Screening of lead-doped crystals for a target change in volume per atom

Among 12 lead-doped crystals, a crystal with a change in volume per atom of 6.12 % within 0.20 % is sought. The change in volume per atom is calculated for one candidate at a time, with CHGNet 0.3.0 in the chgnet package. The distance to the site's neighbours of each candidate is known from earlier calculations and is listed below.

<table>
<tr><th>candidate</th><th>crystal structure</th><th>defect</th><th>mean distance to neighbours (Å)</th></tr>
<tr><td>Al2GaInO6</td><td>R3</td><td>Pb-doped, cell of 40 atoms</td><td>2.33</td></tr>
<tr><td>CuBC4N4</td><td>P-43m</td><td>Pb-doped, cell of 40 atoms</td><td>2.54</td></tr>
<tr><td>Li3Al2GaO6</td><td>C2/m</td><td>Pb-doped, cell of 36 atoms</td><td>2.27</td></tr>
<tr><td>B6P</td><td>R-3m</td><td>Pb-doped, cell of 28 atoms</td><td>2.24</td></tr>
<tr><td>Li2NbSbO6</td><td>R3</td><td>Pb-doped, cell of 40 atoms</td><td>2.54</td></tr>
<tr><td>Na6S2ClO8F</td><td>Fm-3m</td><td>Pb-doped, cell of 36 atoms</td><td>2.53</td></tr>
<tr><td>ScInN2</td><td>P3m1</td><td>Pb-doped, cell of 36 atoms</td><td>2.57</td></tr>
<tr><td>Tl3Br2Cl</td><td>P-6m2</td><td>Pb-doped, −2.4% biaxial strain in the (0001) plane, cell of 24 atoms</td><td>3.11</td></tr>
<tr><td>MnGaCo2</td><td>Heusler</td><td>Pb-doped, cell of 32 atoms</td><td>2.65</td></tr>
<tr><td>Ca4Te3Se</td><td>Pm-3m</td><td>Pb-doped, cell of 32 atoms</td><td>3.24</td></tr>
<tr><td>GaInCu2Te4</td><td>I-4</td><td>Pb-doped, cell of 32 atoms</td><td>3.07</td></tr>
<tr><td>MgZnAl4O8</td><td>F-43m</td><td>Pb-doped, cell of 28 atoms</td><td>2.29</td></tr>
</table>

Among lead-doped crystals, a larger distance to the site's neighbours has mostly gone with a smaller change in volume per atom in earlier results. The choice of candidate is guided by this.

A value of 4.88 % is calculated for the first candidate, Pb-doped Li2NbSbO6.

With the result too low, Pb-doped MgZnAl4O8 is calculated next, as its distance to the site's neighbours of 2.29 Å is smaller. The value obtained is 6.12 %.

The target of 6.12 % is met, so this is the crystal that was looked for.